## Share of Pd replaced by Pt as a control parameter for the density of PdSe2 (Pa-3)

This section determines the share of Pd replaced by Pt at which the density of PdSe2 (Pa-3) equals 10.2 g/cm³ to within 0.1 g/cm³, using PBEsol calculations in the unnamed code. The available runs are restricted to 0, 25, 50, 75 and 100 %, and no intermediate settings can be computed.

A first calculation at 0 % gives 7.5 g/cm³. The search began at an extreme of the available settings. The value obtained there was too low, which leaves only settings on one side. Of these, 25 % is taken next and gives 8.2 g/cm³. From a linear estimate based on the last two runs, the target lies at about 96 %. The next run is therefore made at 100 %, the nearest available setting, and gives 10.1 g/cm³. This value meets the target of 10.2 g/cm³ within the tolerance, and no further run is needed.

The table below lists every run from the preceding description, ordered by time of execution.

| share replaced (%) | density (g/cm³) |
|---|---|
| 0 | 7.5 |
| 25 | 8.2 |
| 100 | 10.1 |